We search 9 films that contain phosphorus for an ionisation energy of 5.930 eV, within 0.030 eV, calculating one candidate at a time with HSE06@PBE in GPAW 26.7.0. All structures were taken after a relaxation with PBEsol. Previous calculations supply the following values of band gap:

```
candidate          crystal structure                   film  band gap (eV)
Si15P2N18(0001)                    –  7 Å, P at the surface           2.81
AlGa2P3(11-20)                  P3m1                  7.7 Å           1.93
Ga3AsP2(100)                   I-4m2                  3.9 Å           2.49
Ga2InAs2P(100)                 I-4m2                  8.1 Å           1.53
BP(10-10)                   wurtzite                 11.0 Å           1.27
AlInP2(010)                       Cm                  8.0 Å           2.53
B2PN(11-20)                     P3m1                  7.2 Å           1.83
Al6SbAs3P2(10-10)               P31m                  6.0 Å           1.52
Ga4InAs2P3(010)                   Cm                  5.9 Å           0.96
```

Among films that contain phosphorus, a larger band gap has mostly gone with a higher ionisation energy in earlier results, and the search uses this.

The first candidate is Si15P2N18(0001), with an ionisation energy of 6.715 eV. Since the value exceeds the target, B2PN(11-20) follows, with a smaller band gap of 1.83 eV. It yields 5.233 eV. Based on a straight line through the last two values, the target lies at a band gap of approximately 2.29 eV. The closest candidate not yet calculated is Ga3AsP2(100), at 2.49 eV, and its result is 5.718 eV. The result is below the target. We turn to AlInP2(010), whose band gap is larger at 2.53 eV, and obtain 5.958 eV. AlInP2(010) meets the target with 5.958 eV, after four runs.